# Biaxial strain in the (001) plane as a means of setting the mean nearest-neighbour distance of ZrHf2NbO8 (P-4m2)

The aim is to identify the biaxial strain in the (001) plane for which ZrHf2NbO8 (P-4m2) exhibits a mean nearest-neighbour distance of 2.082 Å within 0.002 Å. The calculations employ PBEsol as implemented in VASP 6.6.1. The set of settings at which runs were possible comprises -1.2, 0, +1.2 and +2.4 % and no others.

A first calculation is made at 0 %, giving 2.057 Å.
The current value is too low. As stretching a crystal usually moves its atoms apart, the appropriate next setting is +1.2 %, for which the calculation returned 2.069 Å.
A straight line through the last two runs reaches the target at approximately +2.5 %. The nearest available setting, +2.4 %, gives 2.081 Å.
With this result inside the tolerance, the search is complete after three runs in total.